Screening crystals that contain lutetium for a target band gap

We want to find, among 10 crystals that contain lutetium, one whose band gap is 1.3 eV to within 0.2 eV. Each candidate is calculated in turn with PBEsol in GPAW 26.7.0. The geometries were taken from an earlier relaxation with PBE. Below, each candidate is shown with its mean atomic mass, known beforehand.

\begin{tabular}{lrr}
\hline
candidate & structure & mean atomic mass (u) \\
\hline
LuAl3O6 & R3 & 35.2 \\
LuAlSe3 & C2/m & 87.8 \\
LuGaO3 & P6\_3/mmc & 58.5 \\
LuYO3 & R32 & 62.4 \\
LaLuIr6B4 & P6/mmm & 125.9 \\
Lu2ScAlO6 & R3 & 51.8 \\
RbLuO2 & R-3m & 73.1 \\
LaLuCu2O4 & C2/m & 63.1 \\
LuYAl2O6 & P-3m1 & 41.4 \\
LuNbTe2 & P-3m1 & 130.8 \\
\hline
\end{tabular}

For crystals that contain lutetium, earlier results suggest that the mean atomic mass and the band gap mostly move in opposite directions, so those with a higher mean atomic mass tend to have a smaller band gap. This guides the choice. The search begins with LuGaO3, at 2.1 eV. That is too high, so a crystal with a higher mean atomic mass is next: LaLuCu2O4, whose mean atomic mass is 63.1 u. It gives 2.4 eV. The result for LaLuCu2O4 moved away from the target, against the rule of thumb, so the mean atomic mass is clearly not all that counts. The search continues. Because the result is too high, we choose LuAlSe3 next, whose mean atomic mass of 87.8 u is higher. Its value is 1.2 eV. This crystal therefore fulfils the search, which ends after three runs.